## A crystal with the wanted formation energy among crystals of space group Fm-3m

Question: which of 14 crystals of space group Fm-3m reaches a formation energy of -2.49 eV/atom, to within 0.09 eV/atom? Candidates are run one after another with r2SCAN in VASP 6.6.1.

Earlier calculations give the mean nearest-neighbour distance of each candidate, listed below.

| candidate | mean nearest-neighbour distance (Å) |
|---|---|
| RbK2SbCl6 | 2.95 |
| Cs3ScBr6 | 3.04 |
| K2CoF6 | 2.08 |
| Ba2YTaO6 | 2.22 |
| ZrGe2SnO6 | 2.19 |
| LaAl2FeO6 | 2.01 |
| Na3Sb | 3.23 |
| KZr2AlO6 | 2.23 |
| BaSrIn6 | 3.47 |
| Ba2ZrPbO6 | 2.28 |
| Sr6BiPN2 | 2.79 |
| Sr2GePbO6 | 2.10 |
| HfTiCl6 | 2.45 |
| Cs3Sb | 4.00 |

Among crystals of space group Fm-3m, a larger mean nearest-neighbour distance has mostly gone with a higher formation energy in earlier results, and the search uses that as a guide.

The search begins with BaSrIn6, at -0.36 eV/atom. The result is above the target, so the next candidate should have a smaller mean nearest-neighbour distance. Sr2GePbO6, with 2.10 Å, comes out at -2.17 eV/atom. Since that is too high, we pick LaAl2FeO6, whose mean nearest-neighbour distance is smaller at 2.01 Å. Its result is -2.73 eV/atom. Since that is too low, we pick K2CoF6, whose mean nearest-neighbour distance is larger at 2.08 Å. Its result is -2.48 eV/atom. That fits, so the search stops with this crystal.